# Searching crystals of the Cu3Au type for a target shear modulus

Which of 12 crystals of the Cu3Au type has a shear modulus of 77.3 GPa, within 5.0 GPa? We calculate the shear modulus one candidate at a time with LDA in SIESTA 5.4.2. From earlier calculations, the mean nearest-neighbour distance of every candidate is already known:

| candidate | mean nearest-neighbour distance (Å) |
|---|---|
| PdPt3 | 2.7418 |
| ScIr3 | 2.7334 |
| FeNi3 | 2.4374 |
| Au3Sn | 2.9513 |
| Mg3P | 2.9625 |
| ScAl3 | 2.8511 |
| TiZn3 | 2.6735 |
| Mg3Sn | 3.1162 |
| ZnAu3 | 2.8268 |
| VFe3 | 2.4465 |
| AgAu3 | 2.8639 |
| TaZn3 | 2.6892 |

Among crystals of the Cu3Au type, a larger mean nearest-neighbour distance has mostly gone with a lower shear modulus in earlier results, and the search uses this as a guide.

We start with TaZn3, which gives 101.9 GPa.

Above target, so we choose a larger mean nearest-neighbour distance. ZnAu3 (2.8268 Å) gives 28.2 GPa.

A straight line through the last two results puts the target at a mean nearest-neighbour distance of about 2.7351 Å. Of the candidates left, ScIr3 comes nearest with 2.7334 Å, and it gives 132.5 GPa.

The linear estimate from the last two results is a mean nearest-neighbour distance of about 2.7828 Å. PdPt3, with 2.7418 Å, is nearest among those left and gives 76.2 GPa.

With this result, the crystal that was looked for is found after four runs.